**Searching crystals that contain sodium for a target effective electron mass**

Among 13 crystals that contain sodium, the one with an effective electron mass of 0.286 mₑ, within 0.020 mₑ, is sought. The effective electron mass is calculated for one candidate at a time, with WC in SIESTA 5.4.2.

The minimum direct gap of each candidate is known from earlier calculations. The values are listed below.

```
candidate     structure  minimum direct gap (eV)
Na5LiS6            Amm2                    1.527
KNa2Cl3            Immm                    4.985
Na2SiO3          Cmc2_1                    4.250
NaAg2SbS4         I-42m                    0.593
Na4HgAs2           R-3m                    0.714
NaLuTi2O6          Amm2                    2.794
NaTi2BiO6        P4/mmm                    2.286
Na2Te      antifluorite                    2.097
NaZr2BiO6        P4/mmm                    2.371
Na2SO4             Fddd                    5.054
Na3I2Br           P-3m1                    3.508
Na6S5O               P3                    1.115
NaLaSe2            R-3m                    2.581
```

The choice is guided by earlier results for crystals that contain sodium. In these, a larger minimum direct gap mostly went with a larger effective electron mass. The first candidate is Na2SiO3. Its effective electron mass comes out as 0.468 mₑ. Too high a value is found. Next comes Na3I2Br, whose minimum direct gap is smaller, at 3.508 eV. The result is 0.295 mₑ. This is the crystal that was looked for, and the search ends.